With PET-MAD-S 1.6 in UPET, the elastic constant C33 of 9 crystals that contain copper is calculated in turn to find one within 5.0 GPa of 263.1 GPa. Known values of formation energy from earlier calculations:

| candidate | formation energy (eV/atom) |
|---|---|
| TiAl2Cu (P4/mmm) | −0.364 |
| CuAgCl2 (P4/mmm) | −0.465 |
| Al3Cu4Ag3 (P3m1) | 0.013 |
| CuPd2Sb (P-6m2) | −0.124 |
| Al2CuRh (P3m1) | −0.230 |
| Al4CuRh (I422) | −0.435 |
| Cu4BrCl3 (P3m1) | −0.518 |
| AlCuTe2 (R-3m) | −0.202 |
| MgCuSe2 (P-6m2) | −0.695 |

The choice is guided by earlier results for crystals that contain copper: where the formation energy is higher, the elastic constant C33 is mostly higher as well. Calculated first, MgCuSe2 gives 129.4 GPa. That is too low, so a crystal with a higher formation energy comes next: Al2CuRh, with −0.230 eV/atom. It gives 264.9 GPa. Being close enough to 263.1 GPa, this crystal ends the search.